The biaxial strain in the (001) plane at which TiO2 (I4_1/amd) reaches a target density

For TiO2 (I4_1/amd), we search for the biaxial strain in the (001) plane that gives a density of 3.945 g/cm³ within 0.005 g/cm³. The calculations use Buckingham in LAMMPS. Calculations are possible at -1.6, -0.8, 0, +0.8 and +1.6 % and at no intermediate or further settings.

A first calculation at 0 % gives 3.900 g/cm³. The value so far is too low. Since stretching a crystal usually lowers its density, the next run moves to -0.8 %, which gives 3.930 g/cm³. Continuing in the same direction, we calculate at -1.6 % and get 3.957 g/cm³. No available setting meets the target. The neighbours -1.6 % and -0.8 % bracket 3.945 g/cm³, yet both miss it by more than the tolerance. -1.6 % comes closest, at 3.957 g/cm³, and linear interpolation places the target near -1.24 %.